**YAlGa2N4 (Pm): adjusting biaxial strain in the (001) plane to reach a given volume per atom**

The aim is to find the biaxial strain in the (001) plane at which YAlGa2N4 (Pm) has a volume per atom of 12.64 Å³ to within 0.02 Å³, using PET-OMat-S in UPET 0.3.1. The settings open to us are limited to -2.4, -1.6, -0.8 and 0 %.

Starting at 0 %, we obtain 12.99 Å³.

Stretching a crystal usually gives it more volume, as is well established. With the value too high, the search moves to -0.8 % and obtains 12.87 Å³.

Linearly, the target should lie near -2.33 %. The closest setting available is -2.4 %, and it gives 12.63 Å³.

That falls within the tolerance, which ends the search after three runs.

For reference, the table below gives every run in the order it was made.

```
strain (%)  volume per atom (Å³)
0                          12.99
-0.8                       12.87
-2.4                       12.63
```